**Screening films with (101) faces that contain gold for a target density of states near the Fermi level**

The search covers 8 films with (101) faces that contain gold, with the goal of a density of states near the Fermi level of 0.646 states/eV per atom within 0.030 states/eV per atom. One candidate at a time is calculated with r2SCAN, run in the unnamed plane-wave code.

Earlier calculations provide the mean nearest-neighbour distance for every candidate. These values are collected in the following table.

| candidate | crystal structure | film | mean nearest-neighbour distance (Å) |
|---|---|---|---|
| Zr4AgAu(101) | P4/mmm | 12.5 Å | 2.97 |
| Nb8Au(101) | I4/mmm | 6.4 Å | 2.68 |
| Th4CuAu(101) | – | 9 Å, Au at the surface | 2.97 |
| ZnAuPd2(101) | – | 9 Å, Au at the surface | 2.58 |
| Sc3AuRu2(101) | P4/mmm | 12.3 Å | 2.68 |
| TiAu4(101) | I4/m | 6.7 Å | 2.69 |
| V8Au(101) | I4/mmm | 11.6 Å | 2.46 |
| Th4AgAu(101) | – | 9 Å, Au at the surface | 3.06 |

Previous work on films with (101) faces that contain gold indicates that a larger mean nearest-neighbour distance usually accompanies a higher density of states near the Fermi level. This relation helps decide which candidate to try next.

The first calculation, for Th4AgAu(101), yields a density of states near the Fermi level of 1.208 states/eV per atom. As the result exceeds the target, we turn to a crystal with a smaller mean nearest-neighbour distance, namely TiAu4(101) (2.69 Å), which yields 0.667 states/eV per atom. The result falls within the tolerance, so this crystal is the one sought, found after two runs.